## Finding the biaxial strain in the (110) plane that gives Ga3SbP2 (I-4m2) a chosen density

At what biaxial strain in the (110) plane does the density of Ga3SbP2 (I-4m2) reach 4.738 g/cm³, to within 0.010 g/cm³? We answer this with calculations using PBE in CP2K 2026.2. The choice is restricted to -4.5, -3, -1.5 and 0 %, since these are the only settings at which a run can be made.

Our first calculation is made at 0 %. It gives 4.569 g/cm³.

So far the value is too low. Physics gives a clear hint here: stretching a crystal usually lowers its density. Following that hint, we move to −3 % and obtain 4.737 g/cm³.

That is close enough to the target of 4.738 g/cm³, so we stop.